We look for the strain along [001] under uniaxial stress at which Ti4CN3 (P4/mmm) has a density of 5.171 g/cm³. A deviation of up to 0.006 g/cm³ is accepted. The calculations use PBE in ABINIT. Calculations are available only at -2, -1, 0, +1 and +2 %.

A first calculation at 0 % yields 5.238 g/cm³. The current value is too high. From physics, stretching a crystal usually lowers its density. The search therefore moves to +1 %. This run gives 5.205 g/cm³.

Drawing a straight line through the last two results gives about +2.0 % for the target. The nearest setting available is +2 %. It yields 5.172 g/cm³. This is within the tolerance of the target. The search stops here.

The table below lists all runs described above, in the order in which they were made.

| strain (%) | density (g/cm³) |
|---|---|
| 0 | 5.238 |
| 1 | 5.205 |
| 2 | 5.172 |